# A search of films with (110) faces for a given work function

Which of 8 films with (110) faces reaches a work function of 4.49 eV, within 0.04 eV? Candidates are calculated one after another with PBEsol in SIESTA.

The mean nearest-neighbour distance of each candidate is known from earlier calculations and is listed below.

| candidate | crystal structure | film | mean nearest-neighbour distance (Å) |
|---|---|---|---|
| FeNi2Pt(110) | Pmmm | 6.3 Å | 2.4793 |
| CdO(110) | rock salt | 5.0 Å | 2.2987 |
| LiCuPd2(110) | Heusler | 10.6 Å | 2.5212 |
| Mn2CoAu(110) | P4/mmm | 6.3 Å | 2.5105 |
| NaBi(110) | P4/mmm | 14.4 Å | 3.2916 |
| Cu(110) | fcc | 8.9 Å | 2.4675 |
| Li2AgSn(110) | F-43m | 4.7 Å | 2.7337 |
| Ti2ZnSi(110) | Pmmm | 9.0 Å | 2.6229 |

In earlier results for films with (110) faces, the mean nearest-neighbour distance and the work function mostly move in opposite directions. A candidate with a larger mean nearest-neighbour distance is therefore expected to have a smaller work function.

Candidate one, NaBi(110), yields 2.85 eV.

The result is below target. Next is LiCuPd2(110), with a smaller mean nearest-neighbour distance of 2.5212 Å, giving 4.49 eV.

This is close enough to 4.49 eV. The crystal sought has been found after two runs.